Our goal was a uniaxial stress of 1.1 GPa, within 0.1 GPa, for ZnS (zinc blende). The question was which strain along [111] under uniaxial stress gave this, and we found out by calculation with Stillinger-Weber in LAMMPS. We restricted ourselves to -2, -1, +1 and +2 %, because no calculations could be carried out at any other setting.

Our first run was at −1 %. It gave −0.6 GPa.

We were too low at this stage. Since more stretching needs more tensile stress, we moved to +2 %, on the side that should correct this. That run gave 1.1 GPa.

Since this was close enough to the target of 1.1 GPa, no further runs were needed.